**Finding a crystal with a chosen band gap among crystals that contain phosphorus**

Here we have 11 crystals that contain phosphorus, and we look for one with a band gap of 0.674 eV, within 0.050 eV. The band gap is calculated for one candidate at a time with LDA in Elk 10.4.9. A different method, PBEsol, was used earlier to relax the crystal structures.

Here is the mean atomic mass of each candidate, which is already known:

```
candidate             mean atomic mass (u)
InBSbP (P3m1)                        69.59
LiCdP (half-Heusler)                 50.11
YP (zinc blende)                     59.94
Ga3InP4 (P-43m)                      55.99
BP (zinc blende)                     20.89
AlGaAsP (Pmm2)                       50.65
GaAlP2 (P-4m2)                       39.66
GaP (wurtzite)                       50.35
In2AsP (P-4m2)                       83.88
GaBSbP (P3m1)                        58.32
GaIn3P4 (P-43m)                      67.26
```

Earlier results for crystals that contain phosphorus show that those with a higher mean atomic mass mostly have a smaller band gap. We use this to guide our choice.

We start with In2AsP. Its band gap comes out as 0.000 eV.

Too low. So we look for a lower mean atomic mass and choose YP, at 59.94 u. Its result is 1.470 eV.

A linear estimate based on the last two results points to a mean atomic mass of about 72.90 u. We pick InBSbP, whose mean atomic mass of 69.59 u is nearest among the remaining crystals, and get 0.171 eV.

A straight line through the last two results puts the target at a mean atomic mass of about 65.85 u. Of the crystals left, GaIn3P4 comes nearest, with 67.26 u, and it gives 0.651 eV.

So this is the crystal we were looking for, and the search stops here after four runs.